This page records a search for the biaxial strain in the (001) plane at which the density of HfTi3Si4 (Pm) comes to 5.805 g/cm³, with a tolerance of 0.010 g/cm³. All runs use PBE in VASP. The set of possible runs is fixed: -1.2, 0, +1.2 and +2.4 %.

The first run, at +2.4 %, gives 5.652 g/cm³. The value so far is too low. Since stretching a crystal usually lowers its density, the next run moves to +1.2 %, which gives 5.731 g/cm³. On a straight line through the two most recent points, the target would be met at about +0.1 %. The closest available setting, 0 %, gives 5.811 g/cm³. The result lies within the tolerance, which ends the search after three runs.

All of the runs above are collected in the following table, in the order in which they were made.

```
strain (%)	density (g/cm³)
2.4	5.652
1.2	5.731
0	5.811
```